Among 12 crystals of three elements, you look for a minimum direct gap of 0.6 eV, with a tolerance of 0.1 eV. The calculations run one by one in Quantum ESPRESSO with PBE.

The table below lists the formation energy of each candidate, taken from earlier calculations.

| candidate | formation energy (eV/atom) |
|---|---|
| Ba4CaO5 (I4/mmm) | -2.530 |
| LuScO3 (R-3c) | -3.384 |
| LiAgF2 (Pmn2_1) | -1.931 |
| LaAsO3 (P2_1/m) | -2.402 |
| Sc2GaN3 (P3m1) | -1.232 |
| Al2Ga3As5 (R3m) | -0.403 |
| TiSiO4 (I-4) | -2.897 |
| K5NaS3 (P-62m) | -0.903 |
| CaZn5O6 (Cm) | -1.629 |
| Nb2Pb4O9 (P-3m1) | -1.818 |
| SnPbO3 (C2/m) | -1.376 |
| Sc7InN8 (R-3m) | -1.635 |

The choice follows a trend from earlier results for crystals of three elements. Where the formation energy is higher, the minimum direct gap is mostly smaller.

1. For CaZn5O6, the first candidate, you obtain 1.2 eV.
2. Too high, so you choose Sc2GaN3, whose formation energy is higher at -1.232 eV/atom. The calculation gives 2.1 eV.
3. With Sc2GaN3, the value moves the wrong way. The formation energy does not tell the whole story, so you keep searching. To bring the value down, you take Al2Ga3As5, with a higher formation energy (-0.403 eV/atom), and obtain 0.6 eV.

That matches the target of 0.6 eV, and the search ends after three runs.